Exercise: search 15 crystals of space group Cm for a formation energy of -1.74 eV/atom. The tolerance is 0.10 eV/atom. We calculate one candidate at a time with PBE in SIESTA. Before starting, we collect the volume per atom of each candidate. These results come from earlier calculations and appear in the table below.

```
candidate,volume per atom (Å³)
Al4Ga3As6P,23.5
WMoSi3Ge,14.2
Co2NiRuSi8,13.7
AlIn6As5P2,28.1
AlGa2In3N6,13.8
MgZnGe2O6,11.5
Si5Ge4SnC2,18.9
Al2B2PN3,11.6
HfTiNbVO8,12.8
Si4Ge4SnC3,17.3
Al4In4Sb3AsP4,27.8
GaIn5As4P2,27.9
CdZnS2,23.2
Zn3HgS4,22.1
Li3AlGaInO6,9.8
```

Earlier results for crystals of space group Cm show a trend. Those with a larger volume per atom mostly have a higher formation energy. We use this to guide the choice.

1. Step 1: calculate Co2NiRuSi8. The result is -0.37 eV/atom.
2. The result exceeds the target. The next candidate should have a smaller volume per atom. We take Li3AlGaInO6, whose volume per atom is 9.8 Å³, and obtain -2.13 eV/atom.
3. A linear estimate from the last two results suggests a volume per atom of about 10.7 Å³. Among those left, MgZnGe2O6 is nearest, at 11.5 Å³. Its result is -1.80 eV/atom.

That is close enough to -1.74 eV/atom. This crystal is our answer.